**Target mean nearest-neighbour distance within crystals that contain lithium: candidate search**

From 13 crystals that contain lithium, a crystal with a mean nearest-neighbour distance of 2.761 Å, within 0.020 Å, is to be found. Candidates are calculated singly with PBEsol in GPAW 26.7.0.

For each candidate, the known mean atomic mass is given in the following table.

```
candidate      structure  mean atomic mass (u)
Li2AlGaTe2Se2         P1                  65.5
Li2CdSi            P-6m2                  38.6
SrLiAlIn2P4        P-42m                  52.8
Li2Ga2CdSn           R3m                  64.1
CaLiAs             P-6m2                  40.6
LiAlPBr           P6_3mc                  36.2
Li3VTe4            Pm-3m                  72.8
LiY2MgNi            Cmmm                  53.5
Ca4Li2CdAg          R-3m                  49.3
Li8S                Immm                   9.7
LiCrPBr             P3m1                  42.5
Li2InSb           P4/mmm                  62.6
LiLu4AlTe8         F-43m                 125.3
```

Among crystals that contain lithium, a higher mean atomic mass has mostly been found together with a larger mean nearest-neighbour distance in earlier calculations, and the search is guided accordingly. The search starts with Li2CdSi, for which 2.453 Å is obtained. Too low. A higher mean atomic mass is chosen next, that of Li3VTe4 (72.8 u), which yields 2.942 Å. The linear estimate based on the last two results is a mean atomic mass of 60.1 u. Li2InSb, with 62.6 u, is the closest candidate left, and 2.940 Å is obtained. Since the value is too high, LiCrPBr is calculated next for its lower mean atomic mass of 42.5 u. The result is 2.511 Å. A straight line through the last two results puts the target at a mean atomic mass of about 54.2 u. LiY2MgNi comes nearest among those left (53.5 u) and gives 2.771 Å. This crystal is therefore the one that was sought, and the search ends.